Finding the share of Zn replaced by Al that gives Zn2TeSe (P3m1) a target lattice parameter a

A lattice parameter a of 4.1661 Å, within 0.0070 Å, is targeted for Zn2TeSe (P3m1) by varying the share of Zn replaced by Al. All runs were made in VASP 6.6.1 with r2SCAN. It should be kept in mind that calculations are possible at 0, 5.56, 12.5 and 25 % and at no other settings.

The initial run was done at 5.56 % and yields 4.1868 Å. This is too high, and from one run the direction to go is not known, so a second run is made at 25 %. It gives 4.2944 Å. A straight line through the last two runs reaches the target at about 1.8 %. The nearest available setting is 0 %, which gives 4.1628 Å. The target of 4.1661 Å is thus met within tolerance, and the search stops here.